Candidates are drawn from 10 crystals that contain scandium, and for each in turn the Young's modulus is calculated with PET-OMat-S in UPET 0.3.1. The aim is a value of 194 GPa, within 9 GPa. For each candidate, the formation energy has already been calculated. The values are as follows.

| candidate | formation energy (eV/atom) |
|---|---|
| MgSc (CsCl type) | -0.0363 |
| ScAl2InN4 (P3m1) | -1.0385 |
| LuSc2N3 (P-3m1) | -1.9431 |
| ScMnCoMo (P4mm) | -0.0551 |
| Y3ScRh4 (Im-3m) | -0.8535 |
| ScAlCdCu (F-43m) | -0.1976 |
| Y2ScIn5N8 (Pm) | -0.5204 |
| Sc3CoBC3 (Cm) | -0.4851 |
| ScAlCdAu (F-43m) | -0.3911 |
| Sc4GaInN6 (Pmmn) | -1.2313 |

Among crystals that contain scandium, a higher formation energy has mostly gone with a lower Young's modulus in earlier results, and the choice is guided by this.

The first candidate is ScMnCoMo, with a Young's modulus of 171 GPa. The value lies below the target, so ScAlCdCu, whose formation energy of -0.1976 eV/atom is lower, is calculated next, giving 89 GPa. ScAlCdCu does not follow the expected tendency: its result moves away from the target, so factors other than the formation energy play a part. With the result below the target, Y3ScRh4 follows, having a formation energy of -0.8535 eV/atom, which is lower. Its result is 124 GPa. The result falls short of the target. The next candidate is therefore Sc4GaInN6, whose formation energy is lower at -1.2313 eV/atom, and it yields 286 GPa. Linear estimation from the last two results points to a formation energy near -1.0167 eV/atom. ScAl2InN4, whose formation energy is -1.0385 eV/atom, is the closest left, and it gives 192 GPa. As the value meets the target of 194 GPa within the tolerance, the search ends with this crystal.